### Finding the biaxial strain in the (0001) plane at which Ga8As7P (P3m1) has the wanted minimum direct gap

At which biaxial strain in the (0001) plane does Ga8As7P (P3m1) reach a minimum direct gap of 1.446 eV, within 0.009 eV? We settle this with HSE06@PBE calculations done in GPAW 26.7.0. We did not relax the structures with the same method. They had been relaxed with PBEsol before these calculations. We can run the calculation at -2.4, -1.6, -0.8 and 0 %, but not at settings between these values.

At 0 %, the starting point, the result is 1.341 eV.

The first run already used the setting at the end of the range, and its value came out too low. Only settings on one side remain, so the next run used −0.8 %, which gave 1.446 eV.

This lies close enough to the target value of 1.446 eV, so no further runs are needed.